The question is at which share of Cu replaced by Ni the density of states near the Fermi level of AlCu3 (Fm-3m) reaches 0.42 states/eV per atom, within 0.03 states/eV per atom. I answered it with PBE calculations in SIESTA 5.4.2. The setup allows runs at 0, 16.7, 41.7, 91.7 and 100 % and at no other settings.

Run one, at 91.7 %: 0.85 states/eV per atom.

The value is too high. With only one run the direction is unknown, so I tried 16.7 %, which gives 0.37 states/eV per atom.

With the target between the results at 16.7 % and 91.7 %, the next setting is 41.7 %, giving 0.44 states/eV per atom.

That is close enough to 0.42 states/eV per atom, so no further runs are needed.

Below is each run mentioned so far, in the sequence in which it was carried out.

```
share replaced (%)	DOS within 0.4 eV of the Fermi level (states/eV per atom)
91.7	0.85
16.7	0.37
41.7	0.44
```